I go through 9 crystals of space group I4mm one by one, calculating the mean nearest-neighbour distance with PBEsol in VASP 6.6.1, until one is within 0.030 Å of 2.341 Å.

The mean atomic mass is already known for every candidate:

| candidate | mean atomic mass (u) |
|---|---|
| Ba2Ca2BiSbS | 103 |
| Ba2Ca2BiAsS | 96 |
| Hf2Ti2MoN5 | 62 |
| ScNiPtSi2 | 71 |
| Ba2Ca2BiPS | 90 |
| RbLi2CuO2 | 32 |
| GdAl3Au | 87 |
| TiCu2AgMo | 76 |
| ScBiSO2 | 64 |

My choice follows earlier results for crystals of space group I4mm, in which a higher mean atomic mass mostly came with a larger mean nearest-neighbour distance.

First candidate: RbLi2CuO2. Its mean nearest-neighbour distance comes out as 2.043 Å.

Since the value is too low, I pick Hf2Ti2MoN5, whose mean atomic mass is higher at 62 u. Result: 2.136 Å.

Too low, so next a crystal with a higher mean atomic mass: ScNiPtSi2, at 71 u. It gives 2.419 Å.

Linear estimate: a mean atomic mass of about 69 u. Among the remaining crystals ScBiSO2 comes closest at 64 u. It gives 2.322 Å.

It matches 2.341 Å within the tolerance, so this is the crystal I wanted.